Search over 11 crystals of space group Cm for an estimated Vickers hardness of 4.11 GPa, within 0.50 GPa. Method: PBEsol. Program: Quantum ESPRESSO 7.5. One candidate per run.

Earlier calculations give the formation energy of each candidate:

```
candidate  formation energy (eV/atom)
Al3SbAsP                       -0.350
AlGa2SbP2                      -0.314
Al4As3P                        -0.463
In3SbAsP                       -0.135
AlGa2AsP2                      -0.422
B2PN                           -0.387
AlIn2AsP2                      -0.300
AlGa2P2N                       -0.466
Al6SbAs4P                      -0.390
GaAlN2                         -1.048
Al4SbAs3                       -0.338
```

For crystals of space group Cm, earlier results indicate that the estimated Vickers hardness is mostly lower where the formation energy is higher. The search uses this to decide which candidate to try.

1. The search starts with GaAlN2. The result is 16.93 GPa.
2. That is too high. So the next candidate has a higher formation energy: AlGa2P2N, with -0.466 eV/atom. It gives 9.02 GPa.
3. This is too high. The next candidate is AlGa2SbP2, whose formation energy is higher, at -0.314 eV/atom. It gives 6.35 GPa.
4. A linear estimate from the last two results gives a formation energy of about -0.186 eV/atom. The nearest candidate left is In3SbAsP (-0.135 eV/atom). Result: 3.89 GPa.

This is the crystal searched for. The search ends.